For Na2Se (antifluorite), the volume per atom depends on the pressure. The aim is a volume per atom of 24.017 Å³, within 0.070 Å³. We calculate it with LDA in VASP 6.6.1. Runs are possible at 0, 0.5, 1 and 2 GPa, and at no other setting.

A first calculation at 0 GPa yields 24.413 Å³. The current value is too high. We recall that pressure lowers the volume per atom. This points to 1 GPa as the next setting, and the calculation gives 23.648 Å³.

A straight line through the last two runs reaches the target at about 0.52 GPa. The nearest available setting is 0.5 GPa. It gives 24.007 Å³. That value falls within the tolerance, and the search stops here.